# Crystals that contain selenium: search by density

Which of the 13 crystals that contain selenium has a density of 5.61 g/cm³, to within 0.10 g/cm³? Calculations with TM in VASP answer this, taking one candidate at a time. The mean atomic mass of each candidate is already known and is listed below.

| candidate | mean atomic mass (u) |
|---|---|
| MgHgSe2 (P-4m2) | 95.7 |
| Pb4TeSe3 (Cmmm) | 149.2 |
| MgWSe4 (P2/c) | 87.3 |
| Cu3AsSe4 (P-43m) | 72.7 |
| HgSe (wurtzite) | 139.8 |
| Sc2AsSe (R-3m) | 61.0 |
| Sr3Ga2Se6 (I4/mmm) | 79.6 |
| Sn4TeSe3 (Cmmm) | 104.9 |
| Ba2ZrTiSe6 (Fm-3m) | 88.8 |
| GaCuSe2 (I-42d) | 72.8 |
| Ga2CuPSeS (C222_1) | 57.5 |
| Al4SeC2S (I-4) | 30.4 |
| Ag2Se (Pn-3m) | 98.2 |

For crystals that contain selenium, earlier results indicate that the density is mostly higher where the mean atomic mass is higher. The search uses this as a guide.

The first run, on Sn4TeSe3, yields 6.32 g/cm³.

The result exceeds the target. The next candidate has a lower mean atomic mass: MgWSe4 (87.3 u), giving 6.25 g/cm³.

Since the value lies above the target, GaCuSe2 is chosen for its lower mean atomic mass of 72.8 u. It yields 5.61 g/cm³.

With this result the crystal matches the target of 5.61 g/cm³ within the tolerance, and the search stops.